At which biaxial strain in the (100) plane does the density of Al4GaInN6 (Cm) come to 4.75 g/cm³, within 0.01 g/cm³? This is answered by PET-OMAD-S+D3(BJ) calculations carried out in UPET 0.3.1. Calculations can be carried out only at -1.6, -0.8, 0, +0.8 and +1.6 %.

A first run is made at 0 %, giving 4.66 g/cm³. It is known that stretching a crystal usually lowers its density. With the current value too low, −0.8 % was therefore chosen next, and 4.71 g/cm³ was obtained.

A linear estimate from the last two runs puts the target near −1.44 %. At −1.6 %, the closest setting available, 4.75 g/cm³ is obtained. The target of 4.75 g/cm³ is thus met within the tolerance, and the search is concluded after three runs.

The table below gives every run described above, in the sequence in which the runs were carried out.

```
strain (%)  density (g/cm³)
0                      4.66
−0.8                   4.71
−1.6                   4.75
```